### Searching films that contain aluminium for a given electron affinity

Which of these 8 films that contain aluminium has an electron affinity of 4.5 eV, within 0.1 eV? We find out by calculating one candidate after another with r2SCAN in GPAW 26.7.0. All structures were first relaxed with PBE. The calculations here then started from them. From earlier calculations, the band gap of each candidate is already known:

| candidate | crystal structure | film | band gap (eV) |
|---|---|---|---|
| Al5As2P3(100) | Imm2 | 4.0 Å | 2.5 |
| AlGaAsN(11-20) | P3m1 | 7.2 Å | 0.8 |
| AlGa5As6(010) | Cm | 6.1 Å | 0.6 |
| AlGa4P5(100) | I-4 | 17.4 Å | 1.4 |
| Al2Ga2BiSbP2(11-20) | – | 8 Å, Bi at the surface | 1.3 |
| Al5Ga5In5As9P6(010) | – | 10 Å, P at the surface | 1.1 |
| GaAlP2(11-20) | P3m1 | 5.8 Å | 1.4 |
| Al3Ga2As3P2(100) | Imm2 | 8.0 Å | 1.5 |

The choice is guided by earlier results for films that contain aluminium, in which a larger band gap mostly meant a smaller electron affinity.

The first crystal calculated is AlGa5As6(010). Result: 4.8 eV.

Above target. Next is AlGaAsN(11-20), with a larger band gap of 0.8 eV. Result: 4.5 eV.

This crystal meets the condition, and the search ends here.